This entry records a search for the biaxial strain in the (001) plane at which MgZnO2 (Cm) attains a density of 4.416 g/cm³ to within 0.007 g/cm³, using PET-MAD-S 1.6+D3(BJ) in UPET. Calculations for this entry are available only at -3, -2, -1 and 0 %.

A first calculation at 0 % returns 4.326 g/cm³.

So far the result is too low. It is known that stretching a crystal usually lowers its density, so -2 % is the natural next step, and it gives 4.412 g/cm³.

This result lies within the tolerance, and the search ends.